## What biaxial strain in the (0001) plane brings the volume per atom of ZrSiC2 (P6_3mc) to a target value

To find the biaxial strain in the (0001) plane at which the volume per atom of ZrSiC2 (P6_3mc) comes to 13.43 Å³ (within 0.03 Å³), I ran PET-OMat-S+D3(BJ) calculations in UPET. As for the grid, it covers 0, +1, +2 and +3 % and nothing in between, since no other settings could be run.

I began at +2 % and got 13.62 Å³. Here the physics helps: stretching a crystal usually gives it more volume. With the current value too high, the search moves to +1 %, giving 13.43 Å³. That is within tolerance of the target, so the search stops here.